**Search for a target density among crystals of space group P4/mmm that contain oxygen**

The search seeks, among 15 crystals of space group P4/mmm that contain oxygen, one with a density of 5.2 g/cm³ to within 0.1 g/cm³, calculating each candidate in turn with PET-OMat-S in UPET.

The table lists the known mean atomic mass of every candidate.

| candidate | mean atomic mass (u) |
|---|---|
| BaFe2PbO6 | 55.2 |
| W3MoO12 | 52.5 |
| LaTi2BiO6 | 54.0 |
| CsYV2O6 | 42.0 |
| LiScCu2O4 | 30.4 |
| CaZr2PbO6 | 52.6 |
| TiPbSO2 | 63.8 |
| Ca2TiSnO6 | 34.3 |
| BaHfAl2O6 | 46.6 |
| Ti2SiPb3O9 | 59.3 |
| Sr2HfTiO6 | 49.8 |
| YCd4SbO4 | 72.4 |
| TiCdSeO2 | 54.2 |
| Ca4Mn2In2O11 | 35.6 |
| SnPbBi2O6 | 84.0 |

Candidates are selected according to a trend among crystals of space group P4/mmm that contain oxygen: earlier results show that a higher mean atomic mass mostly goes with a higher density. Starting with Ca4Mn2In2O11, the result is 4.6 g/cm³. Since the value is too low, BaHfAl2O6 follows, with its higher mean atomic mass of 46.6 u. The result is 7.2 g/cm³. The value is too high. CsYV2O6 is calculated next, because its mean atomic mass of 42.0 u is lower. The result is 5.7 g/cm³. No untried candidate has a mean atomic mass between 35.6 u and 42.0 u, the interval in which the sought crystal is expected to lie according to the results so far and the rule guiding the search. The search therefore closed with CsYV2O6 as the closest case, at 5.7 g/cm³.